Here the search runs over 16 crystals of three elements, seeking a volume per atom of 9.06 Å³ within 0.60 Å³. We compute one candidate at a time, with LDA in CP2K 2026.2. The mean atomic mass is already known for every candidate and is listed below.

```
candidate	mean atomic mass (u)
Al2AsP (P4/mmm)	39.96
Ti2CuAg (P4mm)	66.79
CdSnO2 (I4mm)	65.78
Al3Ga4N7 (R3m)	32.71
Sc2BN3 (P3m1)	23.79
CaNi2Si2 (I4/mmm)	42.73
ZnPbO2 (Pmma)	76.14
ZnGa2O4 (spinel)	38.40
PbSnS2 (R-3m)	97.51
KSnAs (P6_3mc)	77.58
Si2Ge3Sn3 (P3m1)	78.77
CaMnS2 (R3m)	39.78
AlB2As3 (P-6m2)	45.56
GaCu6Sb (Pmm2)	71.59
PN2Cl (P3m1)	23.61
TiSiO4 (P-42_1m)	23.32
```

Earlier results for crystals of three elements show that those with a higher mean atomic mass mostly have a larger volume per atom. This guides the choice of the next candidate. We start with AlB2As3, whose volume per atom comes out as 17.21 Å³. Too high. The next candidate, TiSiO4, has a lower mean atomic mass (23.32 u) and gives 8.84 Å³. This result is within the tolerance of the target value, so the search stops, having needed two runs.